Among 11 crystals of three elements, we seek one with a maximum zone-centre phonon frequency without LO shift of 354.81 cm⁻¹, allowing a deviation of 20.00 cm⁻¹. Each candidate is calculated separately with PET-OMat-S, using UPET.

The following table lists the candidates together with their bulk modulus, which earlier calculations had already provided.

\begin{tabular}{lrr}
\hline
candidate & structure & bulk modulus (GPa) \\
\hline
HfW4C5 & R-3m & 312.49 \\
Cr2AsP & P-6m2 & 58.57 \\
HfPdSi2 & Pmc2\_1 & 127.15 \\
TaNb5N6 & Amm2 & 321.31 \\
CoIr2Ru3 & P-3m1 & 279.38 \\
Hf3W5N8 & Pmm2 & 335.33 \\
KCo2Hg9 & P6/mmm & 31.74 \\
Sc4Al3N7 & Cm & 205.67 \\
CoWGe & P-62m & 227.43 \\
Co5PtSi3 & Amm2 & 185.72 \\
Ni6PdPt & Pmm2 & 197.18 \\
\hline
\end{tabular}

The choice of candidates followed a trend seen in earlier results for crystals of three elements, where a higher bulk modulus mostly comes with a higher maximum zone-centre phonon frequency without LO shift. Calculating Hf3W5N8 first yields a maximum zone-centre phonon frequency without LO shift of 642.85 cm⁻¹. That result is too high, so the next candidate is a crystal with a lower bulk modulus: Co5PtSi3, whose bulk modulus is 185.72 GPa. It gives 466.12 cm⁻¹. A linear estimate from the last two results suggests a bulk modulus of about 91.49 GPa. Among the crystals not yet calculated, Cr2AsP is the closest, at 58.57 GPa, and its result is 299.10 cm⁻¹. According to a linear estimate based on the last two results, a bulk modulus of about 100.98 GPa should meet the target. Of the remaining candidates, HfPdSi2 lies closest at 127.15 GPa, and the calculation returns 407.23 cm⁻¹. The search ended after four runs without a match. Taken together, the results so far and the rule that guided the search point to a crystal with a bulk modulus between 58.57 GPa and 127.15 GPa, but none of the untried candidates falls in that range. The closest result was that of HfPdSi2, at 407.23 cm⁻¹.